This entry records a search among 9 crystals of two elements for a band gap of 0.6 eV, within 0.1 eV. I run MS2 in VASP 6.6.1 for one candidate at a time. The crystal structures were relaxed beforehand with r2SCAN+D3(BJ), not with the method used here.

The mean atomic mass is already known for every candidate and is listed below.

| candidate | structure | mean atomic mass (u) |
|---|---|---|
| WO2 | R3m | 71.9 |
| HfTe2 | CdI2 type | 144.6 |
| MoSe2 | P6_3/mmc | 84.6 |
| WTe2 | Pmn2_1 | 146.3 |
| TiO2 | R3m | 26.6 |
| GaS | P6_3mc | 50.9 |
| NbSe2 | P6_3/mmc | 83.6 |
| HfSe2 | CdI2 type | 112.1 |
| MoO2 | R3m | 42.6 |

For crystals of two elements, earlier results suggest that the band gap is mostly smaller when the mean atomic mass is higher. I pick the next candidate with this in mind.

1. My first calculation is for NbSe2. The result is 0.0 eV.
2. The value falls short, so the next candidate is MoO2, with the lower mean atomic mass of 42.6 u. I get 0.6 eV.

The result is close enough to 0.6 eV, which makes this the crystal I was after.